Among 11 crystals of space group P6_3/mmc that contain oxygen, a crystal with a minimum direct gap of 3.20 eV, within 0.09 eV, is sought. The candidates are calculated individually with r2SCAN in VASP. For each candidate, the formation energy has already been calculated. These values are as follows.

| candidate | formation energy (eV/atom) |
|---|---|
| LiTaO2 | -2.623 |
| AlCuO2 | -2.338 |
| Mg4ScAlO7 | -3.203 |
| LuAlO3 | -3.580 |
| NaTaO2 | -2.473 |
| YGaO3 | -3.023 |
| KTaO2 | -2.313 |
| Ba3Nb2PbO9 | -2.923 |
| Mg2ZnO3 | -2.519 |
| RbO | -1.100 |
| Ba3Ta2SnO9 | -2.957 |

Previous calculations on crystals of space group P6_3/mmc that contain oxygen show that a smaller minimum direct gap is mostly found together with a higher formation energy. The next candidate is chosen with this in mind. For the first candidate, AlCuO2, the minimum direct gap comes out as 2.87 eV. The value lies below the target. Moving to a lower formation energy, the next choice is Mg2ZnO3 (formation energy: -2.519 eV/atom), with the result 3.12 eV. This crystal therefore meets the requirement, and the search concludes after two runs.